Worked example: choosing from films with (100) faces that contain oxygen by ionisation energy

Here we search 9 films with (100) faces that contain oxygen for an ionisation energy of 4.3 eV, allowing 0.1 eV either way. Every calculation is a PBE run in Quantum ESPRESSO, made for one candidate before moving on. Earlier calculations have provided the mean nearest-neighbour distance for every candidate. These are collected in the following table.

```
candidate     crystal structure    film  mean nearest-neighbour distance (Å)
CaZrO3(100)                Pnma   8.7 Å                                2.091
TaVO5(100)               Pmn2_1   9.4 Å                                1.761
SrHfO3(100)              I4/mcm  11.6 Å                                2.134
Bi2SeO2(100)             I4/mmm   3.9 Å                                2.289
LaAlO3(100)              I4/mcm   5.4 Å                                1.961
Ga2O3(100)                 C2/m  12.1 Å                                1.887
HfSnO4(100)             P-42_1m   4.8 Å                                1.990
Sr4Sb2O(100)             I4/mmm  10.0 Å                                2.858
GeSnO4(100)              Pmn2_1   9.3 Å                                1.904
```

Previous results for films with (100) faces that contain oxygen suggest that a larger mean nearest-neighbour distance generally accompanies a lower ionisation energy. The choice of candidate is guided by this. Starting with LaAlO3(100), the calculation gives 5.6 eV. Too high, so a larger mean nearest-neighbour distance is wanted. We take Bi2SeO2(100) (2.289 Å), which yields 5.0 eV. To bring the value down, we move to Sr4Sb2O(100), whose mean nearest-neighbour distance of 2.858 Å is larger. Its result is 2.8 eV. After three runs, the position is as follows. The search rule and the values already obtained place the wanted mean nearest-neighbour distance between 2.289 Å and 2.858 Å, yet no remaining candidate lies within those limits. The nearest we came was Bi2SeO2(100), with 5.0 eV.